The question addressed is at which biaxial strain in the (0001) plane the volume per atom of TiSiC2 (R3m) comes to 11.797 Å³, within 0.030 Å³. It is answered with WC calculations in Quantum ESPRESSO. Calculations can be carried out at -1, 0, +1 and +2 % and at no other settings.

At 0 %, a value of 11.639 Å³ is obtained in the first run.
The value obtained so far is too low. Since stretching a crystal usually gives it more volume, +2 % was run next, and 11.975 Å³ was obtained.
The last two runs, joined by a straight line, point to about +0.9 %. The nearest setting that can be used is +1 %, where 11.808 Å³ is found.
The result is close enough to 11.797 Å³, so the search is ended. In total, three runs were made.